## Biaxial strain in the (100) plane as a handle on the mean nearest-neighbour distance of CaMgHN (I4_1md)

What we want is the biaxial strain in the (100) plane at which CaMgHN (I4_1md) has a mean nearest-neighbour distance of 2.1935 Å, give or take 0.0020 Å. To find it, we run PBE+D3(BJ) calculations in VASP. Here the choice is fixed in advance: a run is possible at -1.5, -0.75, 0, +0.75 and +1.5 % and at no other setting.

Starting with +1.5 %, the result is 2.2032 Å. We are too high at this point. The physics helps here: stretching a crystal usually moves its atoms apart. So we move to +0.75 %, and that gives 2.2010 Å. Put a straight line through the last two results and it crosses the target around -1.81 %. The closest setting on offer is -1.5 %, which gives 2.1773 Å. If the change were linear, the target would be at about +0.04 %. Nearest to that is 0 %, and the run there gives 2.1978 Å. Since -1.5 % and 0 % fall on opposite sides of the target, -0.75 %, which sits between them, is next. It gives 2.1889 Å. So the search ends without a hit. -0.75 % and 0 % are neighbours, and 2.1935 Å falls between their results, but neither is within the tolerance. The closer one is 0 %, at 2.1978 Å. A straight line between the two reaches 2.1935 Å at about -0.36 %.

Putting it all together, this table has each run in sequence, first to last.

```
strain (%),mean nearest-neighbour distance (Å)
1.5,2.2032
0.75,2.2010
-1.5,2.1773
0,2.1978
-0.75,2.1889
```